Which of 11 crystals of three elements has a band gap of 1.47 eV, within 0.08 eV? To answer this, PBE calculations are run in ABINIT on one candidate after another. Structural relaxation had been carried out with LDA before the properties were calculated.

The mean atomic mass of every candidate is already known and is listed in the following table.

<table>
<tr><th>candidate</th><th>mean atomic mass (u)</th></tr>
<tr><td>TaNO (P2_1/c)</td><td>70.3</td></tr>
<tr><td>ZrHfO4 (Pc)</td><td>55.6</td></tr>
<tr><td>WMo3N4 (P-3m1)</td><td>66.0</td></tr>
<tr><td>MgZn2O3 (P3m1)</td><td>33.8</td></tr>
<tr><td>Si7GeC8 (P3m1)</td><td>22.8</td></tr>
<tr><td>TiTaSi4 (Pmma)</td><td>56.9</td></tr>
<tr><td>NaBrF (I4/mmm)</td><td>40.6</td></tr>
<tr><td>Cd2SeS (P4/mmm)</td><td>84.0</td></tr>
<tr><td>TaNbSi4 (Pmma)</td><td>64.4</td></tr>
<tr><td>Pd2Pt4Ge3 (Amm2)</td><td>134.6</td></tr>
<tr><td>HfSi7C8 (P3m1)</td><td>29.4</td></tr>
</table>

Among crystals of three elements, earlier results show that those with a higher mean atomic mass mostly have a smaller band gap. This trend guided the choice of candidates.

The first candidate is WMo3N4, and its band gap comes out as 0.00 eV. As this is below the target, the next candidate is HfSi7C8, whose mean atomic mass of 29.4 u is lower. Its calculation yields 1.07 eV. This is too low, so a crystal with a lower mean atomic mass is tried next: Si7GeC8, whose mean atomic mass is 22.8 u. It gives 1.52 eV. The result agrees with the target of 1.47 eV within the tolerance, and the search among the crystals ends here.